## A screen of films with (110) faces that contain antimony by surface energy

The aim is to find, among 10 films with (110) faces that contain antimony, a crystal with a surface energy of 1.403 J/m² within 0.050 J/m². Candidates are calculated one after another with MACE-MPA-0 in MACE.

Earlier calculations give the mean nearest-neighbour distance for every candidate, as shown in the table.

```
candidate	crystal structure	film	mean nearest-neighbour distance (Å)
InSb(110)	zinc blende	14.1 Å	2.8447
NbRuSb(110)	half-Heusler	6.6 Å	2.6375
SnSb(110)	rock salt	12.9 Å	2.9590
CdAgSb(110)	half-Heusler	9.3 Å	2.8553
MgAgSb(110)	half-Heusler	9.2 Å	2.7977
BaSrPt2Sb6(110)	Amm2	5.3 Å	2.8016
Al3Sb2P(110)	Cmc2_1	12.5 Å	2.4568
TiFeSb(110)	half-Heusler	8.3 Å	2.4057
LiPd2Sb(110)	Heusler	4.5 Å	2.6723
LaSb(110)	rock salt	11.4 Å	3.2179
```

Earlier results for films with (110) faces that contain antimony show that those with a larger mean nearest-neighbour distance mostly have a lower surface energy. This guides the choice of candidates.

We start with Al3Sb2P(110), which gives 0.564 J/m².

To bring the value up, the search moves to a smaller mean nearest-neighbour distance. With 2.4057 Å, TiFeSb(110) is chosen, and it gives 1.404 J/m².

With this result, the search has found its crystal after two runs.